# A screen of point defects in crystals that contain scandium for a desired substitution energy

The question addressed here is which of 9 point defects in crystals that contain scandium has a substitution energy of 3.979 eV, within 0.300 eV. The substitution energy is calculated with r2SCAN in the unnamed code for one candidate at a time.

As a starting point, the table below collects the change in volume per atom of each candidate, as obtained in earlier calculations.

| candidate | crystal structure | defect | change in volume (%) |
|---|---|---|---|
| Sc3GeN2 | P6_3/mmc | C-doped, cell of 36 atoms | 1.05 |
| Sc3Ga2InN6 | Cm | C-doped, cell of 24 atoms | 1.07 |
| Sc3InN4 | P4/mmm | C-doped, cell of 32 atoms | 0.72 |
| YScInN3 | I4mm | Si-doped, cell of 30 atoms | 6.54 |
| ScGaInSb3 | I4mm | Cd-doped, cell of 30 atoms | -0.47 |
| ScGa2InO6 | R3 | Ge-doped, cell of 40 atoms | -0.18 |
| Sc2AlGaO6 | R3 | Si-doped, cell of 40 atoms | -0.99 |
| ScGa2N3 | P6_3mc | As-doped, cell of 48 atoms | 2.85 |
| Sc2AlInO6 | R3 | Pb-doped, cell of 40 atoms | 4.33 |

The choice of candidates is guided by earlier results for point defects in crystals that contain scandium, in which the substitution energy is mostly higher where the change in volume per atom is larger.

The first candidate is Pb-doped Sc2AlInO6, and its substitution energy is calculated to be 6.957 eV.

Because the value exceeds the target, C-doped Sc3Ga2InN6 is tried next, since its change in volume per atom of 1.07 % is smaller. It returns 3.979 eV.

This crystal is therefore the one that was sought, and the search ends here.